## The volume per atom across crystals of space group I-4m2 and how to hit a target

Using the unnamed code with LDA, we calculate the volume per atom of 10 crystals of space group I-4m2 one at a time until one comes within 0.40 Å³ of 20.22 Å³.

We already know the mean atomic mass of each candidate, collected in the table below.

| candidate | mean atomic mass (u) |
|---|---|
| YNbSiGeO8 | 34.2 |
| MnO | 35.5 |
| Si12Sn3C | 44.1 |
| LaNbGe2O8 | 42.1 |
| ScNbSiGeO8 | 30.5 |
| YNbSiGeS8 | 44.9 |
| SrNiWAs2 | 96.0 |
| Sc2SeS2 | 46.6 |
| FeO | 35.9 |
| Si2Ge3C | 47.7 |

Looking at earlier results for crystals of space group I-4m2, a higher mean atomic mass usually comes with a larger volume per atom. The search makes use of this.

Starting with MnO, the calculation gives 11.30 Å³. Since the result is below the target, the next candidate should have a higher mean atomic mass. We pick Sc2SeS2 (46.6 u), which gives 22.81 Å³. The last two results, joined by a straight line, suggest a mean atomic mass of about 44.1 u. The closest remaining match is Si12Sn3C, with 44.1 u, giving 20.45 Å³. This is the crystal we were looking for, so the search stops here.